For TiSnSe2S2 (single layer), the mean nearest-neighbour distance should reach 2.549 Å, within 0.002 Å. The task is to find the biaxial strain in its plane at which this happens. Each run is a SevenNet-l3i5 calculation in SevenNet 0.13.0. We were limited to runs at 0, +1.5, +3 and +4.5 %.

I started at 0 %. This gives 2.539 Å. So far the result is too low. Since stretching a crystal usually moves its atoms apart, the next setting should be +1.5 %. The run with +1.5 % gives 2.550 Å.

This result is within the tolerance of the target. The search ends here. Between the runs, an interpolation puts exactly 2.549 Å at about +1.36 %.